On the thickness of a film with (11-20) faces required for a given electron affinity of GaAlN2 (R3m)

For GaAlN2 (R3m), the thickness of a film with (11-20) faces is sought at which the electron affinity comes to 4.022 eV, within 0.020 eV. Each run is a calculation with PBEsol in VASP. The set of settings at which calculations were possible is limited to 4.7, 6.3, 7.8 and 9.4 Å.

The starting point is 6.3 Å, for which the calculation returns 3.787 eV. The value lies below the target. To establish the direction in which to proceed, a second run is made at 9.4 Å, with the result 3.704 eV. The previous step went in the wrong direction. The next run is therefore placed on the opposite side, at 4.7 Å, and yields 4.031 eV. This value meets the target of 4.022 eV within the tolerance, so no further runs are required.